At which biaxial strain in the (001) plane does SiGeO4 (P-42_1m) reach a minimum direct gap of 3.822 eV, within 0.010 eV? This is determined by calculations with SCAN in VASP 6.6.1. The data set contains runs at -0.8, 0, +0.8 and +1.6 % and at no other settings.

At 0 %, the first calculation yields 3.713 eV. This is too low. A single run does not show which direction raises the value, so a second run is made at -0.8 %. It gives 3.821 eV. This is within the tolerance, and the search ends.